We search 9 crystals with the rock-salt structure for a density of states near the Fermi level of 0.701 states/eV per atom, within 0.020 states/eV per atom, calculating one candidate at a time with PW91 in PySCF 2.15.1. The geometry comes from another method: we relax each crystal structure with PBEsol before computing anything else. The table gives the mean atomic mass of each candidate, which we know from the start:

| candidate | mean atomic mass (u) |
|---|---|
| NbP | 62 |
| NiS | 45 |
| CoS | 45 |
| LaS | 85 |
| SmS | 91 |
| GdN | 86 |
| GdAs | 116 |
| TiC | 30 |
| GdP | 94 |

For crystals with the rock-salt structure, earlier results tell us something useful: when the mean atomic mass is higher, the density of states near the Fermi level is mostly lower. So we let the mean atomic mass steer the search. We begin with SmS and get 0.578 states/eV per atom. Too low. We move to a lower mean atomic mass and take LaS, whose mean atomic mass is 85 u. It gives 0.473 states/eV per atom. Here LaS pulls us away from the target, contrary to what mean atomic mass suggests. So mean atomic mass is not all that matters, and we continue. Since we're below the target, we try NbP, with its lower mean atomic mass of 62 u. It gives 0.708 states/eV per atom. This crystal meets 0.701 states/eV per atom, and we need to look no further.